Picking one crystal from crystals of space group Cm by its maximum zone-centre phonon frequency without LO shift

The question is which of 10 crystals of space group Cm reaches a maximum zone-centre phonon frequency without LO shift of 186 cm⁻¹, within 20 cm⁻¹. Candidates are calculated one after another using PET-OMat-S in UPET. Each candidate and its bulk modulus, computed earlier:

```
candidate,bulk modulus (GPa)
Mg2ZnHg2Te5,35.0
Hg2SeS,44.7
MgHg5S6,50.5
Mg3CdTe4,34.6
TaCr5N6,336.0
Ti3W3C5,221.7
Al2GaIn3N6,143.8
Ge3Sn2Te4Se,29.1
TaNb3C2N2,232.8
TaNb3Sb2As2,145.3
```

For crystals of space group Cm, earlier calculations found a higher maximum zone-centre phonon frequency without LO shift mostly where the bulk modulus is higher. The next candidate is picked on that basis. The first candidate is Ti3W3C5. Its maximum zone-centre phonon frequency without LO shift comes out as 727 cm⁻¹. The value lies above the target. A lower bulk modulus is called for, and Ge3Sn2Te4Se, at 29.1 GPa, gives 175 cm⁻¹. This is the crystal sought, and the search ends.